Which share of Zr replaced by Hf gives ZrSe2 (Pca2_1) a volume per atom of 22.300 Å³? The tolerance is 0.010 Å³. Runs with PBEsol in GPAW 26.7.0 settle this. Runs are available only at the following settings: 0, 25, 50, 75 and 100 %.

A first calculation at 100 % yields 22.178 Å³.

The opening run used the extreme setting at one end. Its value lay below the target. The remaining candidates all lie on one side of it. Of these, 75 % comes next. It yields 22.228 Å³.

A linear estimate from the last two runs puts the target near 39 %. The run is made at 50 %, the closest setting. The result is 22.280 Å³.

The last step went the right way but not far enough. The next run is further on, at 0 %. It gives 22.380 Å³.

Between 0 % and 50 % the value passes the target. The setting 25 % is tried next. It yields 22.328 Å³.

Between 25 % and 50 % there is no further setting. Their results enclose the target of 22.300 Å³. Each misses the tolerance. The best available result is 22.280 Å³, from 50 %. Interpolating linearly gives about 40 % for the target.